Tuning SiC (zinc blende) to a wanted ionisation energy by varying the thickness of a hydrogen-capped film with (110) faces

At what thickness of a hydrogen-capped film with (110) faces does SiC (zinc blende) reach an ionisation energy of 6.04 eV, to within 0.01 eV? Calculations with PBE0@PBE in GPAW 26.7.0 can settle this. The crystal structures were relaxed beforehand with r2SCAN, not with the method used for these values. Only the following settings are available for the runs: 4.6, 6.2, 7.7 and 9.2 Å.

A first calculation at 7.7 Å comes out at 6.07 eV. Too high, but a single run doesn't show the trend. A second run at 4.6 Å gives 6.23 eV.

Since the value got further from the target, the next run goes the opposite way, to 9.2 Å. It gives 6.04 eV. That is within the tolerance, so the search stops here.

Here is the full list of runs, in the order I ran them:

| thickness (Å) | ionisation energy (eV) |
|---|---|
| 7.7 | 6.07 |
| 4.6 | 6.23 |
| 9.2 | 6.04 |